The question here is which of 14 tellurium-doped crystals that contain iodine has a maximum gap near the Fermi level of 2.0 eV, to within 0.1 eV. I calculated the maximum gap near the Fermi level of the candidates one after another with PBEsol, using VASP.

The change in volume per atom of every candidate is known from earlier calculations and is given in the following table.

```json
[
  {"candidate": "K2PtI6", "crystal structure": "P4/mnc", "defect": "Te-doped, cell of 36 atoms", "change in volume (%)": -0.058},
  {"candidate": "Cu4ICl3", "crystal structure": "R3m", "defect": "Te-doped, −1% biaxial strain in the (111) plane, cell of 32 atoms", "change in volume (%)": 0.085},
  {"candidate": "Cs4IClF2", "crystal structure": "P4/m", "defect": "Te-doped, cell of 32 atoms", "change in volume (%)": 3.890},
  {"candidate": "RbKIBr", "crystal structure": "P4/mmm", "defect": "Te-doped, cell of 32 atoms", "change in volume (%)": 0.190},
  {"candidate": "Cs2IBr", "crystal structure": "P4/mmm", "defect": "Te-doped, cell of 32 atoms", "change in volume (%)": 1.008},
  {"candidate": "CuI", "crystal structure": "zinc blende", "defect": "Te-doped, cell of 32 atoms", "change in volume (%)": -0.412},
  {"candidate": "SrLi4Se2I2", "crystal structure": "P4/mmm", "defect": "Te-doped, cell of 36 atoms", "change in volume (%)": -0.178},
  {"candidate": "Cd2As3I", "crystal structure": "C2/c", "defect": "Te-doped, cell of 36 atoms", "change in volume (%)": -1.329},
  {"candidate": "KNaI2", "crystal structure": "R-3m", "defect": "Te-doped, cell of 28 atoms", "change in volume (%)": 0.128},
  {"candidate": "LiCu3I4", "crystal structure": "P-43m", "defect": "Te-doped, cell of 32 atoms", "change in volume (%)": -0.286},
  {"candidate": "KI", "crystal structure": "CsCl type", "defect": "Te-doped, cell of 32 atoms", "change in volume (%)": -0.208},
  {"candidate": "NaI", "crystal structure": "rock salt", "defect": "Te-doped, cell of 32 atoms", "change in volume (%)": 0.072},
  {"candidate": "NaCa2TlI6", "crystal structure": "Amm2", "defect": "Te-doped, cell of 30 atoms", "change in volume (%)": -0.387},
  {"candidate": "AgI", "crystal structure": "wurtzite", "defect": "Te-doped, cell of 36 atoms", "change in volume (%)": -0.656}
]
```

Within tellurium-doped crystals that contain iodine, earlier calculations show that the maximum gap near the Fermi level mostly rises together with the change in volume per atom, such that a larger change in volume per atom means a larger maximum gap near the Fermi level. The search followed this trend.

1. I began with Te-doped Cd2As3I and found a maximum gap near the Fermi level of 0.7 eV.
2. The result lies below the target, which calls for a larger change in volume per atom. I took Te-doped RbKIBr, at 0.190 %, and its calculation gave 3.0 eV.
3. A linear estimate from the last two results places the target near a change in volume per atom of -0.470 %. The nearest remaining candidate is Te-doped CuI, with -0.412 %, which gave 1.2 eV.
4. Drawing a straight line through the two most recent points, I expect the target at a change in volume per atom of roughly -0.144 %. I therefore calculated Te-doped SrLi4Se2I2, whose change in volume per atom of -0.178 % is the closest left, and obtained 2.0 eV.

This agrees with 2.0 eV within the tolerance, so no further candidates needed to be examined.